# Screening crystals of space group C2/m by bulk modulus

This entry searches 8 crystals of space group C2/m for one with a bulk modulus of 36 GPa, allowing 7 GPa. I calculate candidates in turn with PET-OMAD-S, using UPET 0.3.1.

For each candidate, the table below lists the mean nearest-neighbour distance from earlier calculations.

| candidate | mean nearest-neighbour distance (Å) |
|---|---|
| MgZn3W4N8 | 2.13 |
| Ca6AlAu | 3.08 |
| Ca2MgC3N6 | 1.51 |
| Li2ScAg2 | 2.72 |
| BaMg2BiAs | 2.89 |
| WSiGe | 2.61 |
| TiAl4Mo | 2.63 |
| Co2PtSnO4 | 1.94 |

Among crystals of space group C2/m, the mean nearest-neighbour distance and the bulk modulus have mostly moved in opposite directions in earlier results: where the mean nearest-neighbour distance is larger, the bulk modulus is usually lower. The search uses this as a guide.

TiAl4Mo is calculated first and gives 123 GPa.

Too high, so I pick Ca6AlAu, whose mean nearest-neighbour distance is larger at 3.08 Å. Its result is 23 GPa.

A linear estimate from the last two results gives a mean nearest-neighbour distance of about 3.02 Å. The closest remaining candidate is BaMg2BiAs (2.89 Å). Its result is 39 GPa.

This is the crystal that was looked for, so the search ends here.